Which of the crystals of space group Pm has the wanted transverse speed of sound

I looked for a transverse speed of sound of 5.778 km/s, within 0.200 km/s, among 10 crystals of space group Pm. Each candidate was calculated in turn, using PET-MAD-S 1.6 in UPET. From earlier calculations, the candidates have the following mean nearest-neighbour distances.

| candidate | mean nearest-neighbour distance (Å) |
|---|---|
| Zn3Cd3Te4Se2 | 2.610 |
| Si3CN4 | 1.636 |
| Pd2Pt2Si3Ge | 2.441 |
| Ga2In2SbN3 | 2.041 |
| K6Au2Si3Ge5 | 2.791 |
| Si2Ge3SnN8 | 1.798 |
| Sc6Al3InN10 | 2.153 |
| GaIn3SbP3 | 2.508 |
| Al4SbAs2P | 2.454 |
| AlIn5As5P | 2.564 |

Earlier results for crystals of space group Pm show that those with a larger mean nearest-neighbour distance mostly have a lower transverse speed of sound. I used that to pick the next candidate. I started with K6Au2Si3Ge5, which gave 1.790 km/s. Too low. Next was Si2Ge3SnN8, with a smaller mean nearest-neighbour distance of 1.798 Å. The result was 4.070 km/s. That is too low, so I picked a crystal with a smaller mean nearest-neighbour distance: Si3CN4, at 1.636 Å. It gave 5.931 km/s. This one fits, so I stopped here.